## Searching among crystals of space group F-43m for a given mean nearest-neighbour distance

Task: among 14 crystals of space group F-43m, find one with a mean nearest-neighbour distance of 1.8672 Å ± 0.0400 Å. Each candidate is calculated separately with PBEsol in ABINIT. Already available for every candidate is its mean atomic mass:

```
candidate   mean atomic mass (u)
CuAgPdGe                   87.62
MgAl4CdO8                  26.62
TaNb2W                    137.65
BaSrTiNbO6                 46.17
MgSc4CdO8                  31.75
Li2ZnAl                    26.56
MgGa4CdO8                  38.83
NbVMo2                     83.94
CuAgPdSn                   99.14
SiGeO4                     27.45
HfTaAl4                    77.89
CsRbTl2Cl6                 83.98
HfSi5N8                    30.78
Mg4TiSiO8                  21.51
```

Guide for the choice: in earlier results for crystals of space group F-43m, the mean nearest-neighbour distance was mostly larger where the mean atomic mass was higher. First run: MgAl4CdO8, giving 1.9409 Å. Since that is too high, Mg4TiSiO8, with a lower mean atomic mass of 21.51 u, is next. Result: 1.8320 Å. That is the crystal sought. Search complete after two runs.